Identifying one of the crystals of three elements with a specified volume per atom

The task is to find which of 13 crystals of three elements has a volume per atom of 12.59 Å³, within 0.90 Å³. The volume per atom is calculated for one candidate at a time with PET-OMat-S in UPET.

The mean atomic mass of each candidate, known beforehand, is given in the table below.

| candidate | mean atomic mass (u) |
|---|---|
| HfTaN2 (P4/mmm) | 96.9 |
| Sc5In2N7 (R-3m) | 39.5 |
| WSnTe8 (P422) | 132.3 |
| Ca3Gd2Mg3 (R-3m) | 63.5 |
| SiSn2Pb5 (P3m1) | 162.7 |
| VBiSe4 (Cm) | 96.0 |
| La2CrO6 (I-42m) | 47.3 |
| Zr2Rh3Mo (R-3m) | 97.9 |
| DyRuSi (Pnma) | 97.2 |
| TiTaW (P3m1) | 137.6 |
| GdCo3B2 (P6/mmm) | 59.3 |
| ScNbO4 (P2_1/c) | 33.6 |
| MnAlCu2 (Heusler) | 52.3 |

Among crystals of three elements, a higher mean atomic mass has in earlier results mostly gone with a larger volume per atom, and the selection is made accordingly.

The first calculation, for Ca3Gd2Mg3, yielded 32.30 Å³. The result exceeds the target. The next candidate is therefore ScNbO4, whose mean atomic mass is lower at 33.6 u. Its result was 11.30 Å³. The straight line through the two latest results met the target at a mean atomic mass of about 35.4 u, and Sc5In2N7, at 39.5 u, was the nearest candidate left. It gave 11.95 Å³. This identifies the crystal in question, and no further candidates were examined.